Which share of Sr replaced by Ba brings the transverse speed of sound of SrAlSiH (P3m1) to 3.52 km/s, within 0.02 km/s? PET-OMAD-S calculations in UPET are made at several settings to find out. Runs are available only at 0, 33.3, 66.7 and 100 %.

Starting at 100 % gives a value of 3.06 km/s.

The starting setting lay at the limit of the range, and its value was below the target. All remaining candidates lay on one side of it. 66.7 % was tried next and gave 3.17 km/s.

Continuing in the same direction, the next run at 33.3 % gives 3.31 km/s.

Since the target was not yet reached, the search goes further to 0 %, which gives 3.53 km/s.

This is within the tolerance. The search ends after four runs.

The complete sequence of runs is given in the following table.

```
share replaced (%)  transverse speed of sound (km/s)
100                                             3.06
66.7                                            3.17
33.3                                            3.31
0                                               3.53
```